For In2SeS2 (Cc), the density depends on the biaxial strain in the (001) plane. Runs with PBEsol in GPAW are used to find where it equals 5.604 g/cm³, within 0.020 g/cm³. The available runs are limited to -4.5, -3, -1.5 and 0 %.

A first calculation at −3 % gives 5.550 g/cm³.

The value so far is too low. It is known that stretching a crystal usually lowers its density. The next setting is therefore −4.5 %, on the side this points to. It gives 5.638 g/cm³. The search therefore finds no suitable setting. The target of 5.604 g/cm³ lies between the results of the adjacent settings −4.5 % and −3 %. Both lie outside the tolerance. The closer one is −4.5 %, which yields 5.638 g/cm³. Interpolating linearly between the two gives about −3.9 %.